# Target effective electron mass among crystals of space group P3m1

Task: find which of 8 crystals of space group P3m1 has an effective electron mass of 0.09 mₑ within 0.01 mₑ, calculating the effective electron mass with GLLB-SC in GPAW for one candidate at a time. Before these calculations, the structures were relaxed using PBE. Known band gaps of the candidates, from earlier calculations:

| candidate | band gap (eV) |
|---|---|
| Al2GaSb3 | 0.8 |
| Al6SbAs5 | 1.3 |
| YScGaN3 | 2.4 |
| ZnCd2TeSe2 | 1.1 |
| Al2GaP3 | 2.7 |
| Zn5PbSe6 | 1.8 |
| Al2GaAs3 | 1.7 |
| Ba2TeO | 3.5 |

Earlier results for crystals of space group P3m1 show that those with a larger band gap mostly have a larger effective electron mass. This guides the choice.

For Al2GaP3, tried first, the effective electron mass comes out at 0.36 mₑ. Above the target, so a smaller band gap is needed: Zn5PbSe6, at 1.8 eV, gives 0.86 mₑ. Against the rule of thumb, Zn5PbSe6 lands further from the target. Band gap alone does not decide, and the search goes on. To come down, the search turns to a smaller band gap: Al2GaSb3 (band gap 0.8 eV) yields 0.06 mₑ. The last two results, joined by a straight line, point to a band gap near 0.8 eV. ZnCd2TeSe2, at 1.1 eV, comes nearest and gives 0.09 mₑ. This matches 0.09 mₑ within the tolerance, so this crystal is the one looked for.